This search covers 11 point defects in crystals that contain tungsten. The goal is a change in volume per atom of 1.422 %, within 0.100 %. Candidates are calculated one at a time with PBE+D3(BJ) in VASP. We start from known values. The table shows the distance to the site's neighbours of each candidate, taken from earlier calculations.

| candidate | crystal structure | defect | mean distance to neighbours (Å) |
|---|---|---|---|
| WMo2Se6 | Cm | As-doped, cell of 27 atoms | 2.548 |
| V2W2TeS7 | P3m1 | 14.3% P | 2.427 |
| TaWSe4 | P-6m2 | Mo-doped, cell of 24 atoms | 2.547 |
| WMoS4 | Pmma | Re-doped, cell of 24 atoms | 2.399 |
| W2Se3S | P3m1 | V-doped, cell of 24 atoms | 2.425 |
| WMo3S8 | Pmm2 | I-doped, cell of 24 atoms | 2.781 |
| W2Mo2Se5S3 | P3m1 | In-doped, cell of 36 atoms | 2.718 |
| WMo3Te2Se6 | P3m1 | Bi-doped, cell of 36 atoms | 2.894 |
| TaNbW2Se8 | Pmm2 | As-doped, cell of 24 atoms | 2.590 |
| WMoSe4 | P-6m2 | Al-doped, cell of 24 atoms | 2.529 |
| WMoTeSe3 | P3m1 | 16.7% In | 2.752 |

Earlier results for point defects in crystals that contain tungsten show a trend. Those with a larger distance to the site's neighbours mostly have a larger change in volume per atom. We use this to choose the next candidate. We start with As-doped WMo2Se6. The result is -1.246 %. We are below the target. Next is I-doped WMo3S8, with a larger distance to the site's neighbours of 2.781 Å. Its result is 3.323 %. The last two results give a linear estimate. The target should lie at a distance to the site's neighbours of about 2.684 Å. Among those left, In-doped W2Mo2Se5S3 is closest at 2.718 Å. It yields 2.186 %. This is too high. So we pick a crystal with a smaller distance to the site's neighbours: As-doped TaNbW2Se8, with 2.590 Å. It gives -0.500 %. Look at the range of distance to the site's neighbours that the search points to. It runs from 2.590 Å to 2.718 Å. This range follows from the results so far and from the rule that guided the search. None of the remaining candidates lies in it. Of all crystals tried in the four runs, In-doped W2Mo2Se5S3 came nearest, at 2.186 %. So the search ends without finding the wanted crystal.